Goal: an energy above the undeformed crystal of 1.2 meV/atom for ZnS (wurtzite), within 0.1 meV/atom, by tuning the shear strain ε_xz. Calculations: PBEsol in the unnamed plane-wave code. My runs have to be done at one of +0.33, +0.67, +1, +1.33, +1.67 and +2 %.

First setting tried: +1.67 %. Result: 1.9 meV/atom. The current value is too high, and the energy rises as the crystal is deformed further. That points me to +0.67 %, which came out at 0.3 meV/atom. I picked +1.33 %, between +0.67 % and +1.67 %, because the target lies between their results. It gives 1.2 meV/atom. That matches 1.2 meV/atom within tolerance. Done.